Our target is a density of states near the Fermi level of 0.73 states/eV per atom for NbVW2 (P2/m), with a tolerance of 0.01 states/eV per atom. The setting we vary is the share of W replaced by Re, and each run uses PBEsol in VASP. The crystal structures were relaxed beforehand with PBE, a different method from the one used for these values. In this workflow the setting can take the values 0, 6.25, 12.5 and 25 % and nothing in between.

At 12.5 %, the first calculation gives 0.71 states/eV per atom. Since the result is too low and a single point says nothing about the direction, we add a run at 0 %, which gives 0.79 states/eV per atom. The target is bracketed by the runs at 0 % and 12.5 %. A run at 6.25 %, in between, gives 0.73 states/eV per atom. That is close enough to 0.73 states/eV per atom to fall within the tolerance, and the search stops after three runs.

Here is the full list of runs, kept in the same order as they were made.

```
share replaced (%),DOS within 0.4 eV of the Fermi level (states/eV per atom)
12.5,0.71
0,0.79
6.25,0.73
```